**How to find the biaxial strain in the (0001) plane that gives WN (P6_3/mmc) a wanted density**

At which biaxial strain in the (0001) plane does the density of WN (P6_3/mmc) reach 16.9 g/cm³, within 0.1 g/cm³? We answer this with calculations using r2SCAN in the unnamed code. Runs are available at -4.5, -3, -1.5 and 0 % and at no other settings.

To begin, we try 0 %. The result is 16.3 g/cm³. The result is too low, and stretching a crystal usually lowers its density. Following that, we choose -1.5 % for the next run and obtain 16.6 g/cm³. From a linear estimate through the last two runs we get about -3.0 %, so we run at the nearest available setting, -3 %. It gives 17.0 g/cm³. This is within the tolerance of the target, so the search ends here after three runs.